Which of these 8 films with (100) faces that contain arsenic reaches a net spin moment per atom of 0.545 μB, to within 0.040 μB? Candidates were calculated one by one, PBE in GPAW. The mean nearest-neighbour distance of each candidate is known from earlier calculations:

| candidate | crystal structure | film | mean nearest-neighbour distance (Å) |
|---|---|---|---|
| CeAsS(100) | P4/nmm | 5.9 Å | 2.7490 |
| Mn3AsP2(100) | – | 8 Å, As at the surface | 2.3451 |
| YMnAs2(100) | P4/nmm | 5.8 Å | 2.6191 |
| LiCoAs(100) | P4/nmm | 5.6 Å | 2.4250 |
| BaCoCuAs2(100) | I-4m2 | 4.1 Å | 2.4761 |
| Fe2As(100) | P4/nmm | 3.7 Å | 2.4052 |
| LiFeAs(100) | P4/nmm | 7.6 Å | 2.4216 |
| SrFe2As2(100) | I4/mmm | 6.0 Å | 2.5139 |

Previous results for films with (100) faces that contain arsenic say that a larger mean nearest-neighbour distance mostly means a smaller net spin moment per atom, at least within this group. The search relies on that.

1. The first run, for Fe2As(100), gives 1.614 μB.
2. The result is too high. YMnAs2(100), whose mean nearest-neighbour distance is 2.6191 Å and so larger, gives 0.543 μB.

This crystal meets the target within the tolerance. Total: two runs.